Among 12 crystals that contain gallium, one is sought whose maximum zone-centre phonon frequency without LO shift lies within 20.0 cm⁻¹ of 321.8 cm⁻¹. Each candidate is calculated in turn with MACE-MPA-0 in MACE 0.3.16. Already available for all candidates is the mean atomic mass, tabulated below.

| candidate | mean atomic mass (u) |
|---|---|
| GaInSbN (R3m) | 80.08 |
| GaInAg2S4 (I-4) | 66.07 |
| GaB2P3 (P3m1) | 30.71 |
| Ca2Ga2HgO6 (R-3m) | 46.93 |
| Ga4Sb2AsP (Cm) | 78.54 |
| AlGaAsN (P3m1) | 46.41 |
| Al4GaSb5 (Cm) | 78.65 |
| Ga5InAs3P3 (Pm) | 65.09 |
| MgGa6Fe6 (P6/mmm) | 59.82 |
| AlGa (P4/mmm) | 48.35 |
| GaCd2CuSe4 (Cm) | 84.25 |
| Al2Ga2SbP3 (Pm) | 51.01 |

Within crystals that contain gallium, the mean atomic mass and the maximum zone-centre phonon frequency without LO shift have so far tended to move in opposite directions, those with a higher mean atomic mass mostly having a lower maximum zone-centre phonon frequency without LO shift. This informs the selection.

1. The first candidate is Al4GaSb5, and its maximum zone-centre phonon frequency without LO shift comes out at 283.1 cm⁻¹.
2. The result falls short of the target. The next candidate therefore has a lower mean atomic mass: GaInAg2S4 (66.07 u), which gives 312.5 cm⁻¹.

This crystal meets the target of 321.8 cm⁻¹, which concludes the search after two runs.